## Solution sheet: biaxial strain in the (0001) plane and the band gap of InBO3 (R-3c)

Goal: the biaxial strain in the (0001) plane where InBO3 (R-3c)'s band gap comes to 4.693 eV, within 0.005 eV. Calculations are done with HSE06@PBE in GPAW. The crystal structures were relaxed beforehand with a different method, PBEsol. Runs are possible only at -1.5, -1, -0.5 and 0 %.

We begin at −1 % and get 4.732 eV.

The value is above the target. The direction is not yet known. A second run at −0.5 % gives 4.696 eV. The value lies within the tolerance, so we stop.